## Search over pressure for a chosen lattice parameter a of Al3Pt2 (P-3m1)

The lattice parameter a of Al3Pt2 (P-3m1) was to be brought to 4.174 Å, within 0.006 Å, by choosing the pressure. Each run used r2SCAN in VASP. Runs were possible only at 0, 4, 8, 12 and 16 GPa.

A first calculation at 0 GPa returned 4.207 Å.

It is known that pressure usually shortens the lattice parameters. Because the current value was too high, 4 GPa was chosen next. It gave 4.173 Å. This was within the tolerance, and the search for 4.174 Å ended after two runs.